# Progress on finding the strain along [0001] under uniaxial stress that gives Y2InN3 (P-3m1) the wanted transverse strain

For Y2InN3 (P-3m1) we set out to find the strain along [0001] under uniaxial stress at which its transverse strain reaches 0.4 %, within 0.1 %, by calculation with LDA in VASP. Our runs are restricted to -2, -1, +1 and +2 %, which means any answer must come from among these points.

A first run at -1 % yielded 0.2 %. Since a crystal that is stretched in one direction usually shrinks across it, and the value found so far was too low, the search shifted to -2 %, where the result was 0.5 %. That is close enough to the target of 0.4 %, and no further runs were needed. By interpolation between the runs, exactly 0.4 % corresponds to a setting of about -1.67 %.